This section determines, by calculation with LDA in CP2K, the biaxial strain in the (0001) plane that gives AlCuO2 (R-3m) a minimum direct gap of 2.461 eV to within 0.004 eV. At settings other than -3, -2, -1 and 0 %, no runs could be done.

The search begins at 0 %, where the result is 2.547 eV. Since the search began at an end of the range and the result there is too high, only one side of the range is left to examine. The calculation at -2 % gives 2.490 eV. By a linear estimate based on the last two runs, the target lies at about -3.0 %. The next run is therefore at -3 %, with the result 2.461 eV. With this value the tolerance is met, and the search is complete.

The runs are summarized below in the order in which they were performed.

```
strain (%)	minimum direct gap (eV)
0	2.547
-2	2.490
-3	2.461
```